**Target mean nearest-neighbour distance of Bi2Se3 (R-3m) and the share of Se replaced by S that yields it**

For Bi2Se3 (R-3m), we vary the share of Se replaced by S until the mean nearest-neighbour distance matches 2.7755 Å within 0.0020 Å. All runs use r2SCAN+D4 in the unnamed plane-wave code. The available settings are limited to 0, 16.7, 50, 83.3 and 100 %.

Our starting point is 0 %, with a result of 2.8974 Å. Since the first run starts from the edge of the range and gives too high a value, the search can only move one way. The run with 16.7 % follows and gives 2.8541 Å. From a straight line through the two most recent runs, the target lies at roughly 47 %. At 50 %, the closest available setting, we find 2.8037 Å. A linear estimate from the last two runs places the target near 69 %. We run the closest available setting, 83.3 %, and obtain 2.7797 Å. Since the previous step falls short, we proceed in the same direction to 100 %, which yields 2.7745 Å. This satisfies the tolerance, and the search concludes. An interpolation between the runs places exactly 2.7755 Å at about 96.8 %.